At which pressure does the maximum zone-centre phonon frequency without LO shift of InN (wurtzite) reach 577 cm⁻¹, within 2 cm⁻¹? To answer this I ran calculations with PBEsol in Quantum ESPRESSO. As it stands, we can compute results at 0, 1.5, 3 and 6 GPa and at no other settings.

At 0 GPa, the first calculation gave 562 cm⁻¹. 3 GPa was tried next, because the first run, made at the end of the range of settings, gave a value that was too low and left candidates on one side only. It gave 578 cm⁻¹. As this is within the tolerance, no further runs were needed. The search took two runs in total. Between the runs, exactly 577 cm⁻¹ would lie at about 2.81 GPa, by interpolation.